Which of 12 crystals that contain lead has a band gap of 0.5 eV, within 0.1 eV? We calculate the band gap one candidate at a time with PW91 in GPAW 26.7.0. The relaxed structures come from PBE.

The table lists the known mean atomic mass of every candidate.

| candidate | mean atomic mass (u) |
|---|---|
| SrTi2PbO6 (P4/mmm) | 48.7 |
| Tl2SnPbICl5 (Pmmm) | 103.9 |
| PbS (rock salt) | 119.6 |
| Pb4Se3S (Pm-3m) | 137.2 |
| HfSnPb2O6 (P4/mmm) | 80.8 |
| HfSnPb2O6 (P4mm) | 80.8 |
| Pb2SbI (P4/mmm) | 165.8 |
| Cd5PbSe6 (P3m1) | 103.6 |
| LiLaHf3PbO9 (P3m1) | 68.8 |
| Ba3PbO (Pm-3m) | 127.0 |
| SnPbB12 (P4/mmm) | 32.5 |
| ZnPbTeSe (R3m) | 119.8 |

In crystals that contain lead, a smaller band gap mostly goes with a higher mean atomic mass, according to earlier results. This guides the search. For LiLaHf3PbO9, the first candidate, the band gap is 3.5 eV. Above target. Pb2SbI has a higher mean atomic mass, 165.8 u, and gives 0.0 eV. From the last two results, a straight line gives about 151.9 u for the mean atomic mass. We take Pb4Se3S (137.2 u) and get 0.3 eV. A straight line through the last two results puts the target at a mean atomic mass of about 118.1 u. Of the remaining crystals, PbS comes nearest (119.6 u). It gives 0.5 eV. This is the crystal we wanted. We stop here.